I searched for the biaxial strain in the (001) plane at which the minimum direct gap of Si13Ge3 (Cm) is 1.426 eV, give or take 0.008 eV, using HSE06@PBE in GPAW. All structures had been relaxed beforehand with PBE. Only -1.6, -0.8, 0, +0.8 and +1.6 % are available as settings for these runs.

First I tried +1.6 % and got 1.399 eV. Because the starting run was at the edge of the settings and fell short, the candidates narrowed to one side. Running 0 % gave 1.467 eV. A straight line through the last two runs reaches the target at about +0.96 %. The nearest setting available is +0.8 %, which gave 1.424 eV. That was close enough, so the search ended after three runs.